Determination of the share of In replaced by Al that gives InO (I4/mmm) the required mean nearest-neighbour distance

This section describes a search for the share of In replaced by Al that brings the mean nearest-neighbour distance of InO (I4/mmm) to 2.195 Å, within 0.010 Å. All runs use rSCAN in VASP 6.6.1. The set of admissible settings is restricted to 0, 25, 50, 75 and 100 %.

The search begins at 75 %, where the result is 1.929 Å. The result lies below the target. To establish which way the value moves, a further run is made at 50 %. It yields 1.978 Å.

The last step went in the right direction but not far enough, so the next run is made further on, at 25 %. It gives 2.007 Å. The direction of the last step was correct, though the target was not yet reached. A run at 0 %, further along, yields 2.195 Å. This value agrees with the target of 2.195 Å within the tolerance, so no further run is required.

The runs described above are listed below in the order in which they were performed.

| share replaced (%) | mean nearest-neighbour distance (Å) |
|---|---|
| 75 | 1.929 |
| 50 | 1.978 |
| 25 | 2.007 |
| 0 | 2.195 |